Search over thickness of a hydrogen-capped film with (111) faces for a chosen band gap of Si (diamond)

The task is to find the thickness of a hydrogen-capped film with (111) faces at which the band gap of Si (diamond) reaches 0.89 eV, within 0.01 eV. Each run is a PBEsol calculation in VASP. A prior relaxation with PBE provided the crystal structures for these calculations. The set of permitted settings is limited to 9.5, 12.6, 15.8 and 18.9 Å.

A first calculation at 9.5 Å gives 1.03 eV.

With the first run at an end of the range and its value too high, only one direction is left to explore. The workflow continues with 15.8 Å: 0.80 eV.

Between 9.5 Å and 15.8 Å the result crosses the target, so 12.6 Å is tried next and gives 0.89 eV.

The result matches the target 0.89 eV within the tolerance, so no further runs are needed.